So, for Pt (fcc): which share of Pt replaced by Pd brings its mean nearest-neighbour distance to 2.744 Å, to within 0.001 Å? We'll work it out with PBEsol, using GPAW. The runs are limited to 0, 25, 50, 75 and 100 %, with nothing in between.

The first run, at 75 %, gives 2.749 Å.

That's too high, and from one run we can't tell which way to go, so we try 100 %. It gives 2.744 Å.

So we're within the tolerance, and that ends the search.